### Screening crystals that contain tungsten by volume per atom

Among 8 crystals that contain tungsten, we look for a volume per atom of 14.019 Å³, within 0.200 Å³. Calculations with r2SCAN in VASP test the candidates one after another.

For every candidate, the mean atomic mass is known in advance:

| candidate | structure | mean atomic mass (u) |
|---|---|---|
| Hf2NbWO8 | Pm | 63.5 |
| CuPt2W | P4/mmm | 159.4 |
| WMo2N3 | C2/m | 69.6 |
| NiRuWMo | Pmm2 | 109.9 |
| Cs2WBr6 | Fm-3m | 103.2 |
| Ti4WC5 | R-3m | 43.5 |
| TaNi6W | P-6m2 | 89.6 |
| Nb2WCN2 | Pm | 68.3 |

The choice is guided by earlier results. In crystals that contain tungsten, a higher mean atomic mass mostly comes with a larger volume per atom. The first candidate is Nb2WCN2. Its volume per atom comes out at 11.365 Å³. The value is below the target. Next is TaNi6W, with a higher mean atomic mass of 89.6 u. It gives 11.818 Å³. This falls short. A higher mean atomic mass should help, so NiRuWMo is tried. Its mean atomic mass is 109.9 u, its result 13.942 Å³. Close enough. This is the crystal with a result near 14.019 Å³, and no more candidates are needed.